One candidate at a time, calculations with vdW-DF-C09 in SIESTA determine the formation energy until one of 15 crystals of space group Imm2 gives 1.1770 eV/atom within 0.1000 eV/atom. The table below lists the mean nearest-neighbour distance for each candidate, taken from earlier calculations.

| candidate | mean nearest-neighbour distance (Å) |
|---|---|
| ZrHfW2Mo2 | 2.8179 |
| Sr2RuS2O2 | 2.2937 |
| Mg2Zn2CdO5 | 2.0048 |
| HfTiMoN3 | 2.1435 |
| ZrHfTiN3 | 2.1929 |
| Sr2IrS2O2 | 2.2776 |
| GePb3C2 | 2.4056 |
| ZrHfNbN3 | 2.2223 |
| TiAl8Co4NiPt2 | 2.4840 |
| HfNbMoN3 | 2.1565 |
| Sr2TaS2O2 | 2.3280 |
| GeSn3C2 | 2.2860 |
| Ir3Ru | 2.6801 |
| IrRu3 | 2.6483 |
| TiReMo2S8 | 2.3981 |

Earlier results for crystals of space group Imm2 show that those with a larger mean nearest-neighbour distance mostly have a higher formation energy. This guides the choice of candidates.

1. A calculation for GeSn3C2, the first candidate, gives a formation energy of 0.6877 eV/atom.
2. That is too low, so the next candidate has a larger mean nearest-neighbour distance: GePb3C2, with a mean nearest-neighbour distance of 2.4056 Å. It gives 1.1774 eV/atom.

This matches the target of 1.1770 eV/atom, and the search ends after two runs.